Search over strain along [100] under uniaxial stress for a prescribed density of states near the Fermi level of Mn2Fe2Ni3Pt (Amm2)

The aim here is to find the strain along [100] under uniaxial stress for which Mn2Fe2Ni3Pt (Amm2) has a density of states near the Fermi level of 1.06 states/eV per atom, to within 0.01 states/eV per atom. Calculations were carried out with VASP 6.6.1 at the PBEsol level. Runs are available at -0.5, 0, +0.5 and +1 % and at no other settings.

We began at 0 %, which yields 1.02 states/eV per atom. The value falls short of the target. To establish the direction of change, we ran a second calculation at +1 %, which yields 0.97 states/eV per atom. From the last two runs, a linear estimate puts the target at approximately −0.80 %. At −0.5 %, the closest available setting, the value is 1.06 states/eV per atom. This lies within the tolerance, and the search ends here.